Among 14 crystals that contain bromine, I searched for one with a band gap of 1.14 eV, within 0.20 eV. The calculations used PBEsol in CP2K, one candidate per run. The crystal structures had been relaxed beforehand with r2SCAN, a different method from the one used here.

This table lists the known mean atomic mass of every candidate.

| candidate | structure | mean atomic mass (u) |
|---|---|---|
| K2BrCl | P4/mmm | 48.4 |
| Na3YBr6 | Fm-3m | 63.7 |
| Rb2SnBr6 | Fm-3m | 85.5 |
| Cs2SnBr3Cl3 | R3m | 81.2 |
| Cs2SnBr3Cl3 | R-3m | 81.2 |
| K2BrCl | Cm | 48.4 |
| Rb2AgBiBr6 | Fm-3m | 96.7 |
| CsAlBr2Cl2 | R3m | 65.1 |
| CsSnIBrCl | P4/mmm | 98.8 |
| CuAuBr2 | R-3m | 105.1 |
| Rb3BrO | Pm-3m | 70.5 |
| AgAuBr2 | R-3m | 116.2 |
| CsLuBr2Cl2 | R3m | 89.8 |
| Y2Br3N | Ibam | 71.9 |

The choice was guided by earlier results for crystals that contain bromine. In those, a higher mean atomic mass mostly came with a smaller band gap.

The first candidate is CuAuBr2. Its band gap comes out as 0.00 eV.

The value is too low. Next came CsLuBr2Cl2, with a lower mean atomic mass of 89.8 u. That gives 4.15 eV.

Joining the last two results with a straight line, the target falls at a mean atomic mass of about 100.9 u. Of the remaining crystals, CsSnIBrCl is closest, at 98.8 u. It gives 0.17 eV.

A straight line through the last two points suggests a mean atomic mass of about 96.6 u. So I took Rb2AgBiBr6, at 96.7 u, the closest remaining match. That gives 1.12 eV.

That settles it, after four runs in total.